**W4Se7S (P3m1): setting the strain normal to the plane by varying the biaxial strain in the (0001) plane**

The question is at which biaxial strain in the (0001) plane the strain normal to the plane of W4Se7S (P3m1) reaches 0.279 %, within 0.060 %. This is answered by calculations with GFN1-xTB in tblite. Runs can only be performed at the following settings: -2, -1, +1 and +2 %.

The initial run was done at -2 % and yields 0.557 %. The value so far is too high. Since a crystal that is stretched in a plane usually gets thinner across it, the next run uses +1 %, which gives -0.296 %.

The linear estimate based on the last two points is about -1.0 %. Since -1 % is the nearest setting that can be used, it was run next and yields 0.281 %. With this, the tolerance is satisfied and the search was stopped.

Each of the runs discussed above is collected in the table that follows, ordered as they were run.

<table>
<tr><th>strain (%)</th><th>normal strain (%)</th></tr>
<tr><td>-2</td><td>0.557</td></tr>
<tr><td>1</td><td>-0.296</td></tr>
<tr><td>-1</td><td>0.281</td></tr>
</table>